The target is a lattice parameter a of 5.21 Å, within 0.05 Å, among 11 crystals of space group P-43m. Each candidate's lattice parameter a is calculated in turn with r2SCAN+D4 in the unnamed code.

Each candidate's mean atomic mass is known beforehand and listed here.

```
candidate  mean atomic mass (u)
Cu3AsSe4                     73
Al3BN4                       18
CuBC4N4                      18
Cu3AgBr4                     77
Al3BAs4                      49
Cd4SeS3                      78
Be4S3O                       19
Cu3AsS4                      49
Zn3CdS4                      55
In4Sb3As                    112
Al3BP4                       27
```

In earlier results for crystals of space group P-43m, the lattice parameter a was mostly larger where the mean atomic mass was higher. I took this as the guide for the search. For Cd4SeS3, the first candidate, the result is 5.92 Å. The value is too high, so a lower mean atomic mass is needed. Al3BAs4, at 49 u, gives 5.45 Å. A straight line through the last two results puts the target at a mean atomic mass of about 34 u. Of those left, Al3BP4 comes nearest (27 u), and it gives 5.24 Å. So this crystal is the one that was wanted, and no further candidates need to be checked.